Which biaxial strain in the (001) plane brings the volume per atom of GaB2PN2 (I-4m2) to 9.795 Å³, within 0.020 Å³? Calculations with LDA in VASP 6.6.1 can answer this. Please keep in mind that only 0, +1.2, +2.4 and +3.6 % can be computed. Intermediate settings are not accessible.

At 0 %, the calculation gives 9.354 Å³. Because stretching a crystal usually gives it more volume, and the current value is too low, the appropriate next step is +1.2 %. The run there gives 9.503 Å³. A straight line through the last two runs reaches the target at about +3.6 %. The nearest available setting is +3.6 %, which gave 9.796 Å³. This lies within the tolerance, so the search ends here.